The question is which share of Ti replaced by Sc gives TiB2 (P6/mmm) a lattice parameter a of 3.018 Å, with a tolerance of 0.005 Å. PET-OMAD-S calculations in UPET settle it. The available settings are 0, 33.3, 66.7 and 100 %. No other setting can be run.

A first run at 100 % yields 3.126 Å. The search began at the limit of the available settings, and the result there was too high. With only one direction left open, the next run took 66.7 % and returned 3.086 Å. By a straight line through the last two runs, the target lies at about 10 %. Taking the nearest setting, 0 %, the result is 3.018 Å. This is within the tolerance. The search is complete after three runs.